Target: electron affinity = 3.65 eV ± 0.02 eV. Candidates: 12 films that contain arsenic. Method: HSE06@PBE in GPAW, one candidate per run. The geometries were taken from a prior relaxation with r2SCAN. Values of band gap for the candidates, from earlier calculations:

| candidate | crystal structure | film | band gap (eV) |
|---|---|---|---|
| Ga5As4P(100) | Imm2 | 7.9 Å | 1.70 |
| AlAs(11-20) | wurtzite | 18.0 Å | 2.17 |
| GaAlAs2(11-20) | P3m1 | 16.0 Å | 1.77 |
| Al2In3As3P2(010) | Cm | 4.1 Å | 2.48 |
| AlGaBAs3(11-20) | P3m1 | 7.7 Å | 1.44 |
| CsAsF6(11-20) | R-3 | 11.1 Å | 8.18 |
| AlGa3As3P(010) | Cm | 6.0 Å | 0.94 |
| Tl3AsSe2S(010) | Cm | 14.4 Å | 1.61 |
| Ga2InAs3(010) | Cmc2_1 | 7.1 Å | 1.69 |
| AlIn2As3(100) | I-4m2 | 8.4 Å | 1.65 |
| AlInAs2(100) | Pmn2_1 | 4.2 Å | 2.35 |
| Al2GaSb2As(100) | Imm2 | 8.6 Å | 1.52 |

The choice is guided by earlier results for films that contain arsenic, in which a larger band gap was mostly accompanied by a smaller electron affinity. AlGa3As3P(010) is calculated first. Its electron affinity is 4.67 eV. Too high. Next: CsAsF6(11-20), with a larger band gap (8.18 eV). Result: 2.86 eV. The result falls short of the target. The next candidate has a smaller band gap: Al2In3As3P2(010) (2.48 eV), giving 3.38 eV. Since the value lies below the target, AlGaBAs3(11-20) is chosen for its smaller band gap of 1.44 eV. It yields 3.99 eV. A straight line through the last two results puts the target at a band gap of about 2.02 eV. Of the crystals left, AlAs(11-20) comes nearest, with 2.17 eV, and gives 3.51 eV. From a straight line through the two latest results, the band gap sought is about 1.96 eV, so GaAlAs2(11-20), whose band gap of 1.77 eV is nearest among those remaining, is calculated next. It gives 3.69 eV. Outcome after six runs: no match. Expected range of band gap, from the results and the search rule: 1.77 eV to 2.17 eV. Untried candidates in this range: none. Closest result: GaAlAs2(11-20), at 3.69 eV.